The minimum direct gap of Cu2B2SeS3 (C2) should come to 2.171 eV, within 0.005 eV. The biaxial strain in the (001) plane that achieves this is sought with mBJ in VASP. All crystals were relaxed with r2SCAN first. The available settings are -2, -1, 0, +1 and +2 %, and nothing in between can be run.

At +2 %, the first result is 2.193 eV. Already at an end of the range, the first run gave a value that is too high. That leaves settings on one side only. Next is +1 %, which gives 2.171 eV. Here the search ends, since the result is within the tolerance.